This study seeks the biaxial strain in the (001) plane that brings the volume per atom of Ba3PbO (Pm-3m) to 31.7 Å³, within 0.1 Å³, by means of PBEsol calculations with Quantum ESPRESSO. The set of settings at which runs were possible comprises -2.4, -1.6, -0.8 and 0 % and no others.

The first run, at 0 %, gives 32.0 Å³. The value obtained so far is too high. Since stretching a crystal usually gives it more volume, the next run used -1.6 %, which gave 31.3 Å³.

A linear estimate based on the last two runs places the target near -0.69 %. The closest available setting is -0.8 %, which yields 31.7 Å³. The target is thus met at -0.8 %, where the value is 31.7 Å³. In total, three runs were needed.